Search over share of Ga replaced by Al for GaN (wurtzite). Target density: 5.1 g/cm³ within 0.1 g/cm³. Each run is a PBE calculation in Quantum ESPRESSO 7.5. The available settings are 0, 33.3, 50, 83.3 and 100 %. No others can be run.

The search starts at 100 %, which gives 3.2 g/cm³. Run one was at an extreme setting. The value was below the target. Only one direction is left to search. 50 % was tried next. Result: 4.6 g/cm³.

By a straight line through the last two results, the target lies near 32 %. 33.3 % is the closest setting available. It yields 5.1 g/cm³. This lies within the tolerance. The search ends.